This part of the work searches over thickness of a film with (110) faces for ZnS (zinc blende) until its minimum direct gap matches 2.30 eV to within 0.02 eV, using PBE calculations in Quantum ESPRESSO. The available settings are 3.9, 7.7, 11.6 and 15.4 Å, and nothing in between can be run.

Starting from 7.7 Å, we get 2.42 eV. Too high so far. To see which way the value moves, we ran a second point at 15.4 Å and got 2.23 eV.

The results at 7.7 Å and 15.4 Å bracket the target, so we tried 11.6 Å in the middle ground and got 2.29 eV. That is within the tolerance, so the search ends here after three runs.

All runs from this round are collected below, oldest first.

| thickness (Å) | minimum direct gap (eV) |
|---|---|
| 7.7 | 2.42 |
| 15.4 | 2.23 |
| 11.6 | 2.29 |